Runs with PBE in VASP search for the biaxial strain in the (001) plane that brings the density of states near the Fermi level of Ta (bcc) to 1.35 states/eV per atom, within 0.01 states/eV per atom. At 0, +1, +2 and +3 % a run is possible, and at no other setting.

Run one: +3 %, giving 1.44 states/eV per atom. Already at an end of the range, the first run gave a value that is too high. That leaves settings on one side only. Next is +2 %, which gives 1.40 states/eV per atom. By a linear estimate, the target lies near +0.8 %. The next run uses the nearest setting, +1 %, and returns 1.37 states/eV per atom. A straight line through the last two runs reaches the target near +0.3 %. The nearest available setting is 0 %, which gives 1.35 states/eV per atom. Here the search ends, since the result is within the tolerance.